# Al4AsP3 (Amm2): finding the biaxial strain in the (001) plane that gives a chosen mean nearest-neighbour distance

At what biaxial strain in the (001) plane does the mean nearest-neighbour distance of Al4AsP3 (Amm2) reach 2.354 Å, within 0.001 Å? Calculations with LDA in GPAW 26.7.0 answer this question. The settings open to calculation are -3.6, -2.4, -1.2 and 0 %.

The search starts at 0 %, where the value is 2.364 Å. The value so far is too high. It is known that stretching a crystal usually moves its atoms apart. The next setting is therefore -2.4 %, on the side this points to. It gives 2.346 Å. A straight line through the last two runs reaches the target at about -1.3 %. The nearest available setting is -1.2 %, and it gives 2.355 Å. The result falls within the tolerance around the target. The search is complete after three runs.